**Searching for a wanted longitudinal speed of sound across crystals of space group Ima2**

Among 9 crystals of space group Ima2, we look for one whose longitudinal speed of sound comes to 3.65 km/s, allowing 0.05 km/s either way. We calculate the longitudinal speed of sound with PET-OMAD-S in UPET 0.3.1, one crystal at a time.

The following table gives one value per candidate: its mean nearest-neighbour distance, as found in earlier calculations.

| candidate | mean nearest-neighbour distance (Å) |
|---|---|
| GaAlSb2 | 2.6506 |
| GaInSb2 | 2.6970 |
| ZrSnN2 | 2.0927 |
| HfTaSi | 2.6403 |
| HfSnN2 | 2.0787 |
| ZnBeTeSe | 2.3566 |
| YAlN2 | 1.9956 |
| HfWSi | 2.5993 |
| TiSnN2 | 1.9954 |

Earlier calculations on crystals of space group Ima2 show a trend that guides our choice: crystals of this kind with a larger mean nearest-neighbour distance mostly have a lower longitudinal speed of sound.

Our first choice is HfTaSi, and the calculation gives 4.75 km/s.

To bring the value down, a crystal with a larger mean nearest-neighbour distance is needed. GaInSb2, with a mean nearest-neighbour distance of 2.6970 Å, gives 3.62 km/s.

That is within the tolerance, which means we have found the crystal we wanted.